Which of 12 films with (100) faces has an electron affinity of 3.40 eV, within 0.10 eV? To find out, I calculated the electron affinity for one candidate at a time. I used TPSS in VASP 6.6.1. A relaxation with PBEsol was done first. The calculations here use the resulting structures.

The table below lists the band gap of each candidate. These values come from earlier calculations.

```
candidate        crystal structure                     film  band gap (eV)
Zr2SeO3(100)                     –  10 Å, Se at the surface           0.78
Ga3In2As4P(100)              I-4m2                    4.1 Å           1.32
Al2GaAs3(100)                I-4m2                   10.0 Å           0.78
HgCdTe2(100)                Pmn2_1                    4.6 Å           2.05
Mg2SiSnN4(100)                 I-4                   11.8 Å           0.21
Al3SbAs2(100)                 Imm2                   10.3 Å           0.71
Sc2AlN3(100)                Cmc2_1                   16.0 Å           1.03
HfTiO4(100)                 Pmn2_1                    5.8 Å           4.28
ZnCl2(100)                  Pna2_1                   12.8 Å           3.56
HfO2(100)                        –    7 Å, O at the surface           3.84
MgSiN2(100)                 Pna2_1                   13.2 Å           2.40
ZrO2(100)                 P4_2/nmc                    5.4 Å           2.73
```

We use a trend to guide the search. For films with (100) faces, earlier results link a larger band gap to a smaller electron affinity in most cases.

First, Al3SbAs2(100) is calculated. The result is 4.51 eV. This result is too high. So the next candidate should have a larger band gap. I chose HgCdTe2(100), with a band gap of 2.05 eV. It gives 3.31 eV. The result lies within the tolerance. This crystal is the answer, found after two runs.